This workflow looks for the biaxial strain in its plane that brings the film height of ScGeBiTe4 (single layer) to 10.580 Å, allowing a deviation of 0.010 Å, and answers the question with PET-MAD-S 1.6 calculations in UPET 0.3.1. Calculations are limited to a fixed set of settings, namely 0, +0.5, +1 and +1.5 %.

At +1 %, the starting point, the result is 10.599 Å.

Because the result is too high and one run cannot tell which way to go, 0 % is tried as a second setting, giving 10.707 Å.

The value moved away from the target, so the next run is made on the other side, at +1.5 %, giving 10.547 Å.

Because the results for the neighbouring settings +1 % and +1.5 % bracket the target of 10.580 Å without either lying within the tolerance, no setting is selected. The nearer one is +1 %, which gives 10.599 Å. A straight line through both results meets the target at approximately +1.18 %.